# Searching crystals that contain tantalum for a target density

The question here is which of 15 crystals that contain tantalum has a density of 12.5 g/cm³, to within 0.4 g/cm³. We calculate the density for one candidate at a time with r2SCAN in VASP 6.6.1.

The table below gives the mean atomic mass of each candidate, which is already known.

```
candidate              mean atomic mass (u)
TaWO4 (Pmmm)                          71.46
ZrTa2N3 (I4/mmm)                      82.52
YTaNbInO8 (P2)                        50.46
TaSiC2 (Pm)                           58.26
Ti2TaNbCu4 (P4/mmm)                   77.97
Ta3NbC2 (P2/m)                       109.96
TaPd2 (I4/mmm)                       131.26
Hf2Ta3N5 (Amm2)                       96.99
Ta3CS2 (Amm2)                        103.16
Ta2Co9Mo (R3m)                        82.35
TaTlPt (half-Heusler)                193.47
TaWN2 (Cm)                            98.20
TaW2N3 (R32)                          98.44
ZrTaNb2Si8 (C222)                     56.89
ZrTaSi4 (C2/m)                        64.09
```

Previous results for crystals that contain tantalum point to a trend: a higher mean atomic mass mostly comes with a higher density. The search follows this trend.

The search begins with TaPd2, giving 13.8 g/cm³. This is above the target, so we move to a crystal with a lower mean atomic mass, namely Ta3NbC2 (109.96 u), which gives 13.1 g/cm³. The linear estimate from the last two results is a mean atomic mass of about 91.70 u. The closest remaining candidate is Hf2Ta3N5, at 96.99 u, which gives 14.4 g/cm³. The result for Hf2Ta3N5 has moved away from the target, against the rule of thumb, so the mean atomic mass is clearly not all that counts. The search continues. Since the value is too high, a crystal with a lower mean atomic mass comes next. That is TaWO4, at 71.46 u, and it yields 10.4 g/cm³. The last two results, taken on a straight line, reach the target at a mean atomic mass of approximately 84.86 u. The candidate closest to this value is ZrTa2N3 (82.52 u), for which the result is 12.3 g/cm³. That makes this the crystal we were after, and the search is complete.